# Finding the strain along [100] under uniaxial stress that gives MnS2 (Pnnm) the wanted uniaxial stress

Goal: find the strain along [100] under uniaxial stress at which the uniaxial stress of MnS2 (Pnnm) reaches 3.832 GPa, within 0.400 GPa. Calculations with PBEsol in Quantum ESPRESSO 7.5 answer this. Runs are possible only at -1.5, -0.75, +0.75 and +1.5 %.

First run at -1.5 % gives -3.865 GPa.

Current result too low, and more stretching needs more tensile stress, so the search moves to +0.75 %. Result: 1.878 GPa.

By a straight line through the last two points, the target lies at about +1.52 %. The run at +1.5 %, the closest setting available, gives 3.711 GPa.

The search ends with this run, as the result lies within the tolerance.